Target: lattice parameter c of 11.1142 Å for Li3TaSe3S (R3m), within 0.0800 Å. Setting to vary: share of Li replaced by Na. Calculations with r2SCAN in the unnamed code. Settings are limited to 0, 33.3, 66.7 and 100 %. Other values cannot be run.

Run 1, at 33.3 %, gives 11.6032 Å. Value too high so far. Direction unknown, so tried 0 %. Got 11.0630 Å. Close enough to 11.1142 Å. Search done after two runs. Interpolated: 11.1142 Å exactly at about 3.2 %.